Finding the share of O replaced by S at which CaZrO3 (Pnma) reaches a given band gap

We want to find the share of O replaced by S that brings the band gap of CaZrO3 (Pnma) to 2.359 eV, with a tolerance of 0.100 eV, using PBE calculations in Quantum ESPRESSO 7.5. The setting cannot be varied freely here, because results can be obtained at 0, 16.7, 58.3, 91.7 and 100 % and at no other values.

Starting at 100 %, we find 1.239 eV. The first run sat at the very edge of the available settings, and its value came out too low. That leaves only one direction in which to move, so the next run uses 91.7 %. The result is 1.357 eV.

A straight line through the last two runs reaches the target at about 21.2 %. The nearest available setting is 16.7 %, and it gives 2.728 eV. Since the target falls between the values at 16.7 % and 91.7 %, we try 58.3 %, a setting in between, and obtain 2.048 eV. The search therefore ends without a setting that satisfies the tolerance. Between the neighbouring settings 16.7 % and 58.3 % the result passes through the target of 2.359 eV, but neither run lands close enough to it. The best we can offer is 58.3 %, with 2.048 eV. Interpolating linearly between the two results, we would expect to reach the target at about 39.3 %.